**Selecting from crystals of space group Cmmm by transverse speed of sound**

The aim is to find, among 9 crystals of space group Cmmm, one with a transverse speed of sound of 2.869 km/s (tolerance 0.070 km/s). Candidates are calculated one by one using MACE-MPA-0 in MACE. The mean atomic mass of each candidate is already known and is listed below.

\begin{tabular}{lr}
\hline
candidate & mean atomic mass (u) \\
\hline
VGeO4 & 31.26 \\
TaMo & 138.45 \\
NbFeO4 & 35.46 \\
TaCr & 116.47 \\
In3Ni2Au & 109.80 \\
Ga3Ru5 & 89.31 \\
TaW & 182.39 \\
YZnNi4 & 64.84 \\
HfSn3Se8 & 97.20 \\
\hline
\end{tabular}

Among crystals of space group Cmmm, a higher mean atomic mass has mostly gone with a lower transverse speed of sound in earlier results. The search used this as a guide.

A first calculation for HfSn3Se8 returns 1.216 km/s.

The value is below the target, so VGeO4 is chosen for its lower mean atomic mass of 31.26 u. Its result is 3.794 km/s.

On a linear estimate the target corresponds to a mean atomic mass of about 54.92 u. Among those left, YZnNi4 lies closest with 64.84 u. Its result is 2.860 km/s.

The search ends with this crystal, whose result is within the tolerance.